The question was at which biaxial strain in the (010) plane the mean nearest-neighbour distance of Ti4W3MoSi8 (Pm) reaches 2.4963 Å, within 0.0020 Å. We answered it with PBEsol calculations in the unnamed plane-wave code. Runs were only possible at -0.8, 0, +0.8 and +1.6 %.

Starting at −0.8 %, we obtained 2.4807 Å. Because stretching a crystal usually moves its atoms apart and the last result was too low, the next setting followed directly: 0 %. Its run gave 2.4917 Å. The last step went the right way but not far enough, so the next run was at +1.6 %, further on. It gave 2.5025 Å. From a linear estimate through the last two runs, the target lay at about +0.68 %. We ran the nearest available setting, +0.8 %, and got 2.4995 Å. No setting met the target. 0 % and +0.8 % are neighbours among the available settings and their results bracket 2.4963 Å, but neither was within the tolerance. The closest was +0.8 %, with 2.4995 Å. A straight line between the two results reaches the target at about +0.47 %.